Searching among films that contain gold for a prescribed surface energy

The question is which of 9 films that contain gold has a surface energy of 1.72 J/m², to within 0.02 J/m². The surface energy is calculated for one candidate at a time with LAMMPS 22 Jul 2025 at the EAM level.

From earlier work, the mean nearest-neighbour distance is available for each of the candidates, and is collected in the following table.

```
candidate	crystal structure	film	mean nearest-neighbour distance (Å)
AgAuPt2(010)	C2/m	8.4 Å	2.66
AgAu2(0001)	CdI2 type	7.0 Å	2.84
Ag8Au(110)	I4/mmm	12.2 Å	2.84
AgAu5(100)	C2/m	14.3 Å	2.82
AuPt(10-10)	R-3m	4.1 Å	2.66
TiAu3(100)	I4/mmm	8.5 Å	2.83
AgAu4(001)	Immm	22.1 Å	2.81
Au8Pt(001)	I4/mmm	4.1 Å	2.69
NiAu3(111)	Cu3Au type	6.9 Å	2.71
```

Which candidate to try is decided with reference to films that contain gold, for which earlier work shows that a larger mean nearest-neighbour distance is mostly accompanied by a lower surface energy.

1. For AgAu4(001), the first crystal calculated, the surface energy is 1.22 J/m².
2. The next candidate, AgAuPt2(010), has a smaller mean nearest-neighbour distance, namely 2.66 Å, since the last result was too low. Its value is 1.72 J/m².

This is the crystal that was sought, and the search ends after two runs.